**Choice of pressure for a target minimum direct gap in Sr2HfSnO6 (P4/mmm)**

For Sr2HfSnO6 (P4/mmm), the minimum direct gap is to be brought to 2.832 eV, within 0.020 eV, by choice of pressure. Each run is a calculation with PBE in CP2K. Only the following settings are available for calculation: 0, 1.5, 3 and 4.5 GPa.

A first calculation at 4.5 GPa returns 3.027 eV. The first run lies at a limit of the range, and its result is too high. Only one direction is left. The run at 1.5 GPa gives 2.825 eV. This meets the target 2.832 eV within the tolerance. The search ends, having taken two runs. By interpolation between the runs, 2.832 eV lies at about 1.60 GPa.